Among 12 crystals that contain molybdenum, a crystal with a shear modulus within 4.00 GPa of 241.18 GPa is sought. Each candidate is calculated in turn with PBEsol, using the unnamed code. The table below lists the volume per atom of each candidate from earlier calculations.

```json
[
  {"candidate": "NbMo2N3 (I4/mmm)", "volume per atom (Å³)": 10.3},
  {"candidate": "TaWMoP3 (Amm2)", "volume per atom (Å³)": 14.6},
  {"candidate": "Rh5Mo (P-62m)", "volume per atom (Å³)": 13.7},
  {"candidate": "AlMo2B2 (Cmmm)", "volume per atom (Å³)": 10.9},
  {"candidate": "Zr3MoSi2 (Fmm2)", "volume per atom (Å³)": 17.4},
  {"candidate": "Ti2AlMo (P4/mmm)", "volume per atom (Å³)": 15.7},
  {"candidate": "Al3Mo4 (P6/mmm)", "volume per atom (Å³)": 14.7},
  {"candidate": "TaAlWMo (F-43m)", "volume per atom (Å³)": 15.8},
  {"candidate": "Al2PtMo (P4/mmm)", "volume per atom (Å³)": 14.4},
  {"candidate": "VMoN2 (Pmm2)", "volume per atom (Å³)": 9.1},
  {"candidate": "TiNbRuMo (F-43m)", "volume per atom (Å³)": 15.2},
  {"candidate": "TiNbAlMo (F-43m)", "volume per atom (Å³)": 16.0}
]
```

For crystals that contain molybdenum, earlier results indicate that the shear modulus is mostly lower where the volume per atom is larger. The choice of candidates follows this.

We start with AlMo2B2, which gives 144.14 GPa.

This lies below the target. With its smaller volume per atom of 9.1 Å³, VMoN2 is calculated next and gives 242.94 GPa.

This result lies within the tolerance, so this crystal is the one looked for.